## Finding the pressure at which TlBiS2 (R-3m) reaches a target lattice parameter c

Problem: for TlBiS2 (R-3m), which pressure brings the lattice parameter c to 22.089 Å within 0.030 Å? Each trial is an r2SCAN calculation in VASP. We may compute the crystal at 0, 1, 2 and 4 GPa and at no other setting.

At 0 GPa, the first run gives 22.273 Å. The value is too high. We know that pressure usually shortens the lattice parameters, so 1 GPa is the setting to try, and it yields 22.078 Å. The result meets the target 22.089 Å within the tolerance, so no further run is needed. An interpolation between the runs gives about 0.94 GPa for exactly 22.089 Å.